The question here is which of 15 crystals of space group Cmcm has a band gap of 2.99 eV, within 0.20 eV. The band gap is calculated with PBEsol in GPAW 26.7.0, one candidate at a time. The crystal structures were relaxed beforehand with a different method, r2SCAN. The following table lists the known mean atomic mass of each candidate.

| candidate | mean atomic mass (u) |
|---|---|
| In | 114.8 |
| Pt3SiGe | 137.2 |
| Al2SiO5 | 20.3 |
| CsAg2BrCl2 | 83.2 |
| AlWB | 73.9 |
| MoB | 53.4 |
| MgGeO3 | 29.0 |
| CaSO4 | 22.7 |
| CsAg2I2Br | 113.7 |
| MnSeO4 | 33.0 |
| BaZr2PbO6 | 62.3 |
| MoC | 54.0 |
| CaTi2O5 | 27.0 |
| Cu2O | 47.7 |
| CaHf2O5 | 59.6 |

Among crystals of space group Cmcm, a higher mean atomic mass has mostly gone with a smaller band gap in earlier results. We use this to pick the next candidate.

For the first candidate, CaSO4, the band gap comes out as 6.04 eV.

The value is too high, which points to a higher mean atomic mass. The next choice, AlWB at 73.9 u, yields 0.00 eV.

Drawing a straight line through the last two results, we expect the target near a mean atomic mass of 48.6 u. Cu2O, with 47.7 u, is the nearest remaining candidate and gives 0.48 eV.

Too low. Moving to a lower mean atomic mass, the search takes CaTi2O5, at 27.0 u, which returns 2.86 eV.

The search therefore ends with this crystal.